The question is which of 12 crystals that contain cobalt has a mean nearest-neighbour distance of 2.562 Å, within 0.010 Å. The mean nearest-neighbour distance is calculated for one candidate at a time with PBE in VASP. As a guide, the mean atomic mass of all candidates is listed here.

| candidate | mean atomic mass (u) |
|---|---|
| Co2PdPt (Cmmm) | 104.8 |
| Co6Si2Ge (P-62m) | 53.6 |
| TaNbCo12Mo2 (P-6m2) | 73.3 |
| Co2PdIrSi8 (P4/mmm) | 53.4 |
| CoIrSiGe (Pmm2) | 88.0 |
| Nb3Co12W (P4/mmm) | 73.1 |
| Co3Ru (Cu3Au type) | 69.5 |
| Al8CoCuPt2 (Cmmm) | 60.7 |
| MnCoCu3Pd3 (P-4m2) | 78.0 |
| CoCu2 (P-3m1) | 62.0 |
| Fe2Co3Pt2 (I4/mmm) | 96.9 |
| CaCo2As2 (I4/mmm) | 61.6 |

Earlier results show that, for crystals that contain cobalt, those with a higher mean atomic mass mostly have a larger mean nearest-neighbour distance. The choice of candidates follows this.

1. I started with Co2PdPt, whose mean nearest-neighbour distance comes out as 2.658 Å.
2. That is too high, so the next candidate should have a lower mean atomic mass: CoIrSiGe, with 88.0 u. It gives 2.403 Å.
3. Drawing a straight line through the last two points, the target corresponds to a mean atomic mass near 98.5 u. The nearest remaining crystal is Fe2Co3Pt2 (96.9 u), which gives 2.558 Å.

So this is the one, and the search ends after three runs.